# Picking a crystal by entropy at 298 K from among crystals of space group I4/mcm

Let's find a crystal among 10 crystals of space group I4/mcm whose entropy at 298 K is 45.74 J/(K·mol of atoms), within 0.80 J/(K·mol of atoms). We run UPET 0.3.1 with PET-OMAD-S on one candidate at a time.

The table below lists the mean nearest-neighbour distance for each candidate, taken from earlier calculations.

```
candidate  mean nearest-neighbour distance (Å)
Ta2Co                                     2.54
CsInSe2                                   2.86
Hf2Ge                                     2.75
Ni2B                                      2.11
KAuF4                                     2.06
Hf2Si                                     2.71
BaZrO3                                    2.25
Zr2Fe                                     2.68
KInTe2                                    3.03
KHF2                                      1.55
```

For crystals of space group I4/mcm, earlier results suggest that a larger mean nearest-neighbour distance mostly goes with a higher entropy at 298 K. That tells us which candidate to try.

Our first choice is Ta2Co, and we get 35.92 J/(K·mol of atoms). As the result falls short of the target, KInTe2, with a larger mean nearest-neighbour distance of 3.03 Å, is calculated next and gives 47.69 J/(K·mol of atoms). If we draw a straight line through the last two points, the target sits near a mean nearest-neighbour distance of 2.95 Å. The nearest remaining candidate is CsInSe2, at 2.86 Å, which gives 46.27 J/(K·mol of atoms). That settles it: this is the crystal we were looking for, found after three runs.